### A prescribed band gap for YScIn2N4 (Cm) and the biaxial strain in the (100) plane required to reach it

For YScIn2N4 (Cm), the biaxial strain in the (100) plane is sought at which the band gap amounts to 1.45 eV, with a tolerance of 0.02 eV. Calculations with r2SCAN in VASP serve to find it. The settings open to calculation are restricted to -2, -1, 0, +1 and +2 %.

A first calculation is made at +2 %, giving 1.41 eV. A value that is too low was obtained in the first run, which used the end point of the range of settings. The remaining settings all lie on one side of it, and 0 % is taken next. It gives 1.61 eV. With the target enclosed by the runs at 0 % and +2 %, the intermediate setting +1 % is chosen next. It gives 1.51 eV. No setting meets the tolerance. The settings +1 % and +2 % are neighbours, and their results enclose the target of 1.45 eV without either coming close enough. Of the two, +2 % comes closest, giving 1.41 eV. Interpolating linearly between them, the target would be reached at about +1.6 %.

For reference, the runs are summarised below in the sequence in which they were made.

```
strain (%)  band gap (eV)
2                    1.41
0                    1.61
1                    1.51
```